The in-plane stress of NaLiNb2O6 (R3) as we varied the biaxial strain in the (10-10) plane

We wanted to find the biaxial strain in the (10-10) plane at which NaLiNb2O6 (R3) had an in-plane stress of 1.072 GPa, give or take 0.200 GPa. For that we ran PET-OMAD-S in UPET. Only the settings -1, -0.5, +0.5 and +1 % are admissible for the calculations.

Our first try was at -0.5 %, which came out at -1.073 GPa. Since more stretching needs more tensile stress, and our value was too low, we went to +0.5 % next. It came out at 1.005 GPa. So we had hit the target within the tolerance and stopped.